Identifying which of the crystals that contain zinc meets a set formation energy

This search looked for a crystal among 10 crystals that contain zinc whose formation energy was -0.716 eV/atom to within 0.080 eV/atom. Each candidate was calculated separately with LDA in GPAW.

The following values of mean nearest-neighbour distance, one per candidate, came from earlier calculations.

```
candidate	mean nearest-neighbour distance (Å)
YZn5 (P6/mmm)	2.588
Zn3Al3As2PS3 (Cm)	2.321
ZnHgSe2 (P6_3mc)	2.464
ZnGa2Se2S2 (Cmm2)	2.330
ZnGaPS (R3m)	2.315
ScZnAlO4 (Imma)	1.939
Zn2SiO4 (I-42m)	1.722
Sr3CaZn2N4 (Amm2)	2.056
Zn6Mo (Fm-3m)	2.644
Zn2CdS3 (Imm2)	2.320
```

For crystals that contain zinc, earlier results indicated that formation energy mostly rose with mean nearest-neighbour distance, with a larger mean nearest-neighbour distance giving a higher formation energy. Candidates were chosen accordingly.

The first calculation, for Zn6Mo, gave -0.017 eV/atom. The result was above the target, so the next candidate had a smaller mean nearest-neighbour distance. This was ZnHgSe2 (2.464 Å), which gave -0.410 eV/atom. The last two results, joined by a straight line, suggested a mean nearest-neighbour distance of about 2.324 Å. The next run was therefore for Zn3Al3As2PS3, at 2.321 Å, and gave -0.709 eV/atom. This crystal met the tolerance, and the search ended with it. In total, three runs were made.